Crystals that contain zinc with a prescribed minimum direct gap

The search covers 9 crystals that contain zinc, with a minimum direct gap of 1.3 eV, within 0.1 eV, as the aim. One candidate at a time is calculated with LDA (VWN) in FLEUR. The calculations start from structures relaxed earlier with PBEsol.

Already known for each candidate is the mean atomic mass, listed as follows.

| candidate | structure | mean atomic mass (u) |
|---|---|---|
| ZnSiO3 | R32 | 28.29 |
| Mg3ZnO4 | R-3m | 25.29 |
| ZnCd2Te3 | P3m1 | 112.17 |
| Mg6ZnS7 | R-3m | 31.12 |
| CaZnAsI | Pmm2 | 76.82 |
| MgZnSe2 | R-3m | 61.91 |
| Zn2TeSe | P3m1 | 84.33 |
| ZnGa2Se4 | I-4 | 74.39 |
| ZnS | wurtzite | 48.72 |

In crystals that contain zinc, as earlier results show, the minimum direct gap mostly falls as the mean atomic mass rises, being smaller where the mean atomic mass is higher, and the choice follows this.

1. Starting with Mg6ZnS7, the result is 2.1 eV.
2. Too high. Moving to a higher mean atomic mass, the next candidate is ZnS (48.72 u), which gives 2.1 eV.
3. Since the result is too high, ZnGa2Se4 is taken next, with its higher mean atomic mass of 74.39 u. It gives 1.3 eV.

This crystal matches the target, and the search ends here.